Matching of a target volume per atom within a set of crystals that contain scandium

Among 10 crystals that contain scandium, the one with a volume per atom of 26.6 Å³, within 0.4 Å³, is sought. The volume per atom is calculated for one candidate at a time with PET-OMat-S in UPET. The table below summarizes the mean atomic mass of each candidate, which does not need to be calculated.

```
candidate            mean atomic mass (u)
Sc2AlFeO6 (R-3)                        27
YSc3Al2N6 (Pmm2)                       30
Sc2AlGaN4 (R3m)                        30
ScCr5Sn2C2 (I4/mmm)                    57
Sc2Sn2Se5 (Cm)                         80
ScGa3In2N6 (Cm)                        47
Sc2BN3 (C2/m)                          24
ScOF (P2_1/c)                          27
SrScSi4 (I-4m2)                        41
ScGa2BP4 (Pm)                          40
```

In earlier results for crystals that contain scandium, the mean atomic mass and the volume per atom mostly increase together. This relation, limited to crystals that contain scandium, served as a guide in the search. The first candidate is ScGa2BP4, for which a volume per atom of 19.5 Å³ is obtained. Since the value is too low, the search moves to a higher mean atomic mass. For ScCr5Sn2C2, with 57 u, 13.7 Å³ is obtained. Against the expected tendency, ScCr5Sn2C2 gives a value further from the target, so the mean atomic mass cannot be the sole criterion. Further calculations are performed. A crystal with a higher mean atomic mass is required because the result lies below the target. Sc2Sn2Se5, with a mean atomic mass of 80 u, is calculated next and gives 26.7 Å³. As this value lies within the tolerance of the target, the search among the crystals was concluded with this candidate.